For AlGa2N3 (P3m1), the biaxial strain in the (0001) plane was varied to bring the band gap to 1.82 eV, within 0.04 eV. Each run was a PBE calculation in Quantum ESPRESSO 7.5. Because runs were possible at 0, +1, +2 and +3 % only, the search was restricted to this set of settings.

The first setting tried was 0 %, and the result was 2.15 eV.

With the first result too high at the outermost setting, only one direction was left to search. I then ran +1 %, and it gave 2.07 eV.

Moving in the same direction, the next run was made at +3 %, further on than before. It gave 1.74 eV.

The target lay between the results at +1 % and +3 %, so the next run was at +2 %, between the two. It gave 1.92 eV.

Although the target of 1.82 eV fell between the results of +2 % and +3 %, neither of these neighbouring settings came within the tolerance, so the search found no setting. The nearest result was 1.74 eV, obtained with +3 %. Linear interpolation placed the target at roughly +2.6 %.